**Matching a target band gap within crystals of space group Pmm2**

Among 10 crystals of space group Pmm2, we look for one with a band gap of 3.32 eV within 0.10 eV, calculating candidates one at a time with HSE06 in VASP 6.6.1. The structures had been relaxed with PBE before these calculations.

The table gives the known mean atomic mass of each candidate.

| candidate | mean atomic mass (u) |
|---|---|
| In2SbAs | 107 |
| Sc2GeTe2Se2 | 82 |
| Ba3Ti2SnO9 | 51 |
| CaCdPCl | 55 |
| SiGe | 50 |
| Al4SbAs3 | 57 |
| ZrTiGe2O6 | 38 |
| BC2N | 12 |
| Sn8Te3Se3S2 | 102 |
| AlGaSbN | 58 |

Since earlier results for crystals of space group Pmm2 show that a higher mean atomic mass mostly goes with a smaller band gap, the choice follows this trend.

The first candidate, Sn8Te3Se3S2, gives 0.25 eV. This is too low, so a crystal with a lower mean atomic mass follows: ZrTiGe2O6 (38 u), which gives 3.32 eV. The search therefore ends here, with this crystal as the one sought.